Among 14 crystals that contain germanium, we look for one with a bulk modulus of 65.89 GPa within 5.00 GPa. PBE calculations in VASP handle one candidate after the other. The following table lists the volume per atom for each candidate, taken from earlier calculations.

```
candidate    structure  volume per atom (Å³)
PtGe         CsCl type                 16.25
Ti3NiPt2Ge3      I-4m2                 17.02
SiGe3N4O2           P1                 13.69
Si4GeSn3         Pm-3m                 21.55
Ga2Ge2O7         Fd-3m                 10.00
CeCuGeH          P-3m1                 15.68
GeSn4C3          P-43m                 19.41
MgZnSiGeO6          R3                  9.68
GePb3Se4         Pm-3m                 28.49
Zn3Si2GeN6        P31m                 11.16
CsGeI2Cl          Pmmm                 39.19
Si3Ge4Pb          Amm2                 24.39
SiGe3            P-4m2                 22.81
SiGe              Pmm2                 21.92
```

For crystals that contain germanium, earlier results link a larger volume per atom to a lower bulk modulus in most cases, and the choice of the next candidate follows this trend.

We start with SiGe3N4O2, whose bulk modulus comes out as 86.60 GPa. Too high, so we choose Ti3NiPt2Ge3, whose volume per atom is larger at 17.02 Å³. Its result is 148.23 GPa. The result for Ti3NiPt2Ge3 moves away from the target, against the rule of thumb, so the volume per atom is not all that counts. To bring the value down, the next candidate is GePb3Se4, with a larger volume per atom of 28.49 Å³. It gives 48.72 GPa. A linear estimate through the last two results gives a volume per atom of about 26.51 Å³ for the target. Si3Ge4Pb, at 24.39 Å³, comes closest among those left and yields 54.58 GPa. Too low, so we choose SiGe3, whose volume per atom is smaller at 22.81 Å³. Its result is 67.44 GPa. That matches the target of 65.89 GPa within the tolerance, and the search ends after five runs.